Using the unnamed code and r2SCAN+rVV10, we look for the strain along [001] under uniaxial stress at which the calculated band gap of WMoTeSe3 (Cm) equals 0.86 eV, allowing a deviation of 0.01 eV. Keep in mind that runs are available only at -1, 0, +1 and +2 %, so the answer has to be one of these values.

Our first run is at 0 %, and it comes out at 0.94 eV.

That is above the target, but one point is not enough to know in which direction to move. A second run at +2 % gives 0.86 eV. This result is within the tolerance, which completes the search.